At which strain along [010] under uniaxial stress does the density of AuPdBi8 (C222) come to 11.683 g/cm³, within 0.005 g/cm³? This was determined from PBEsol calculations in VASP 6.6.1. The available settings are limited to -2.25, -1.5, -0.75 and 0 %.

Starting at -1.5 %, the result is 11.667 g/cm³.
The value so far is too low. Since stretching a crystal usually lowers its density, the next run uses -2.25 %, which gives 11.694 g/cm³.
The search ends without a match. The settings -2.25 % and -1.5 % are neighbours and bracket the target of 11.683 g/cm³, yet both results lie outside the tolerance. -2.25 % comes closest, giving 11.694 g/cm³, and linear interpolation places the target at about -1.94 %.